Search over the pressure for CsCu2Br3 (Cmcm), target lattice parameter b 11.4588 Å, tolerance 0.0600 Å. Method PBEsol, program Quantum ESPRESSO 7.5. Runs can be set up at 0, 1, 2 and 3 GPa. Intermediate settings are not possible.

First run at 1 GPa: 11.9295 Å. The value is too high. Pressure usually shortens the lattice parameters, so the search moves to 3 GPa, which gives 11.4909 Å. That meets the target 11.4588 Å within tolerance. Search stopped after two runs.